**Matching a target Fermi velocity within a set of crystals that contain molybdenum**

Sequential r2SCAN calculations in the unnamed plane-wave code are used to identify, among 12 crystals that contain molybdenum, a crystal with a Fermi velocity of 4.4 ×10⁵ m/s within 0.2 ×10⁵ m/s.

The mean atomic mass of each candidate is known beforehand and listed below.

```
candidate  structure  mean atomic mass (u)
Nb2Mo         I4/mmm                 93.92
Ta3Mo          Fm-3m                159.70
Ti2Mo         I4/mmm                 63.89
MoSiC2           R3m                 37.01
TaMoN2         P-6m2                 76.23
WMo           P4/nmm                139.90
NbMo       CsCl type                 94.43
FeMo       CsCl type                 75.90
TaMo       CsCl type                138.45
TiMo          P4/nmm                 71.91
Hf2Mo         I4/mmm                150.98
NbMoN2         P-6m2                 54.22
```

Among crystals that contain molybdenum, previous calculations indicate that those with a higher mean atomic mass mostly have a higher Fermi velocity, which is used to select the next candidate. Starting with TaMo, the Fermi velocity is 7.5 ×10⁵ m/s. The next candidate, TiMo, has a lower mean atomic mass of 71.91 u, chosen because the last result was too high. Its result is 3.3 ×10⁵ m/s. Linear estimate: mean atomic mass of about 89.34 u. Among the remaining candidates, Nb2Mo (93.92 u) is nearest and yields 5.4 ×10⁵ m/s. Assuming a straight line through the last two results, the target lies at a mean atomic mass of about 83.44 u. TaMoN2 (76.23 u) is closest and yields 4.7 ×10⁵ m/s. Since the result is too high, the next candidate has a lower mean atomic mass. FeMo, with 75.90 u, gives 4.5 ×10⁵ m/s. With this result, the crystal matching the target of 4.4 ×10⁵ m/s is found.